At which biaxial strain in the (0001) plane does the density of states near the Fermi level of Fe2CoNi2 (R-3m) reach 1.122 states/eV per atom, give or take 0.002 states/eV per atom? Calculations with PBEsol in VASP 6.6.1 can answer that. Runs are possible at -1.5, -0.75, 0, +0.75 and +1.5 %, and at no other settings.

A first calculation at 0 % yields 1.146 states/eV per atom. That is too high, and a single run does not show which way to go, so the next run is at −0.75 %. It gives 1.179 states/eV per atom. The linear estimate from the last two runs is about +0.55 %. The nearest setting to that is +0.75 %, and the run there gives 1.128 states/eV per atom. That was a step the right way, but not a big enough one. At +1.5 %, further along, the result is 1.123 states/eV per atom. That is close enough, and the search ends.